At which biaxial strain in the (0001) plane does the density of SiGe2Sn (R-3m) reach 4.59 g/cm³, within 0.01 g/cm³? We answer this with calculations using GFN1-xTB in tblite 0.8.0. We can only run the calculations at the following settings: 0, +0.75, +1.5 and +2.25 %. Values in between are not available.

The calculation at 0 % comes first and gives 4.73 g/cm³. So far the value is too high. Here some physics helps: stretching a crystal usually lowers its density. Following that, we try +1.5 % and get 4.64 g/cm³. If we draw a straight line through the last two results, it hits the target at about +2.33 %. We run the nearest available setting, +2.25 %, and get 4.59 g/cm³. This result is within the tolerance, and we are done after three runs.